### A search of point defects in crystals that contain sulfur for a specified change in volume per atom

We sought, among 15 point defects in crystals that contain sulfur, a crystal with a change in volume per atom of -1.184 % to within 0.200 %. Candidates were calculated one after another with SevenNet-l3i5+D3(BJ) using SevenNet 0.13.0.

The distance to the site's neighbours of each candidate, known from earlier calculations, is listed in the following table.

| candidate | crystal structure | defect | mean distance to neighbours (Å) |
|---|---|---|---|
| WMoTeS3 | P3m1 | V-doped, cell of 24 atoms | 2.51 |
| Ga4Te2SeS | P3m1 | Zn-doped, cell of 32 atoms | 2.56 |
| Sn2Se3S | P3m1 | Sb-doped, cell of 24 atoms | 2.73 |
| Zn2TeS | R3m | 25% Ga | 2.57 |
| Ga8Te3Se4S | P3m1 | Zn-doped, cell of 48 atoms | 2.46 |
| Cu3PS4 | Pmn2_1 | Se-doped, cell of 32 atoms | 2.34 |
| MnCd2S3 | P3m1 | 5.56% In | 2.49 |
| Al4TeSeS2 | P3m1 | Cl-doped, cell of 32 atoms | 2.50 |
| Y2CS | R-3m | N-doped, cell of 28 atoms | 2.49 |
| Cd3SeS2 | P3m1 | Ga-doped, cell of 36 atoms | 2.45 |
| PtSnSeS3 | Pm | V-doped, cell of 24 atoms | 2.41 |
| WMo3S8 | Pmm2 | P-doped, cell of 24 atoms | 2.41 |
| AlPS4 | P222 | F-doped, cell of 24 atoms | 2.34 |
| WS2 | P6_3/mmc | Gd-doped, cell of 24 atoms | 2.58 |
| Sn4Se5S3 | Pm | Bi-doped, cell of 24 atoms | 2.86 |

Earlier results establish a tendency within point defects in crystals that contain sulfur: those with a larger distance to the site's neighbours mostly have a larger change in volume per atom. The candidates were chosen with this in mind. For N-doped Y2CS, the first candidate, the calculation yields -0.667 %. Since the result is too high, Ga-doped Cd3SeS2, whose distance to the site's neighbours is smaller at 2.45 Å, was calculated next, giving -1.168 %. With the tolerance met, this crystal is identified as the one sought.